The aim here is to find the biaxial strain in the (001) plane at which the volume per atom of Ca2Ge (Pnma) reaches 27.31 Å³ within 0.03 Å³, using r2SCAN calculations in VASP. Runs are available at -1.5, -1, -0.5 and 0 % and at no other settings, which means the setting in question can only be one of these.

A first calculation at 0 % yields 27.87 Å³. It is known that stretching a crystal usually gives it more volume. With the current value too high, this pointed the search toward -0.5 %, and the run there gave 27.69 Å³. Drawing a straight line through the two most recent points puts the target at roughly -1.56 %, and the run at -1.5 %, the nearest available setting, yields 27.32 Å³. The result is within the tolerance of the target, which concludes the search.